The question was which of 12 films with (10-10) faces has a surface energy of 0.987 J/m², within 0.070 J/m². I calculated the surface energy one candidate at a time with EAM in LAMMPS. For each candidate, the mean nearest-neighbour distance is known from previous calculations:

| candidate | crystal structure | film | mean nearest-neighbour distance (Å) |
|---|---|---|---|
| Ag(10-10) | P6_3/mmc | 9.9 Å | 2.8612 |
| NiPt(10-10) | R-3m | 3.9 Å | 2.4949 |
| ZrTi2(10-10) | P6/mmm | 12.1 Å | 2.8180 |
| TiAl(10-10) | P-3m1 | 5.1 Å | 2.7557 |
| Al(10-10) | P6_3/mmc | 9.9 Å | 2.8039 |
| Pd(10-10) | P6_3/mmc | 7.1 Å | 2.6752 |
| Al2Co(10-10) | P-3m1 | 4.8 Å | 2.4925 |
| TaAl(10-10) | R-3m | 6.8 Å | 2.7753 |
| AlAg(10-10) | R-3m | 4.2 Å | 2.7697 |
| CoPt(10-10) | R-3m | 6.2 Å | 2.5207 |
| WMo2(10-10) | CdI2 type | 7.6 Å | 2.6710 |
| Ni2Pd(10-10) | CdI2 type | 9.1 Å | 2.4868 |

The guide here was a trend from earlier results for films with (10-10) faces, in which a larger mean nearest-neighbour distance mostly comes with a lower surface energy.

Starting with Al2Co(10-10), I got a surface energy of 2.052 J/m².

The value was above the target. Going to a larger mean nearest-neighbour distance meant Pd(10-10), at 2.6752 Å, which gave 1.272 J/m².

A straight line through the last two results puts the target at a mean nearest-neighbour distance of about 2.7420 Å. Of the candidates left, TiAl(10-10) comes nearest (2.7557 Å), and it gave 1.076 J/m².

A linear estimate from the last two results gives a mean nearest-neighbour distance of about 2.7923 Å. The nearest candidate still left was Al(10-10) (2.8039 Å), which gave 0.960 J/m².

That puts it within the tolerance, so I stopped the search with this crystal.